At which biaxial strain in the (0001) plane does the maximum zone-centre phonon frequency without LO shift of Ti4AlN3 (P6_3/mmc) come to 635.8 cm⁻¹, within 2.0 cm⁻¹? We answer this with PBEsol calculations in Quantum ESPRESSO. We can run the calculation at -2, -1, 0, +1 and +2 %, and at no other setting.

The search begins at 0 %. This gives 624.1 cm⁻¹. Too low. A single run cannot show the direction. The next run is at +1 %. It yields 613.3 cm⁻¹. A linear estimate puts the target at about -1.1 %. The closest setting we can use is -1 %. This yields 634.6 cm⁻¹. This is close enough. The search is complete after three runs.